The search looks among 8 crystals that contain indium for one with a band gap of 2.544 eV, within 0.040 eV. Each candidate is calculated in turn with PBE in GPAW. For all candidates, the mean atomic mass is known in advance. The values are as follows.

| candidate | mean atomic mass (u) |
|---|---|
| InAgW2O8 (I-4) | 60 |
| InBAsN (R3m) | 54 |
| Al2Ga3InAs6 (C2) | 69 |
| In4SbAsP2 (P-4m2) | 90 |
| Y2Sc2AlIn3N8 (P2) | 47 |
| In3Ag5O4 (C2/m) | 79 |
| ScGa2InO6 (R3) | 40 |
| Cs2InCuBr6 (Fm-3m) | 92 |

In crystals that contain indium, the mean atomic mass and the band gap mostly move in opposite directions, as earlier results show. Those with a higher mean atomic mass thus tend to have a smaller band gap. This guided the search.

1. The search starts with InAgW2O8. The result is 0.843 eV.
2. This is too low. A crystal with a lower mean atomic mass is next. This is ScGa2InO6, with a mean atomic mass of 40 u. It gives 2.564 eV.

This is the crystal that was looked for. No further crystals were checked.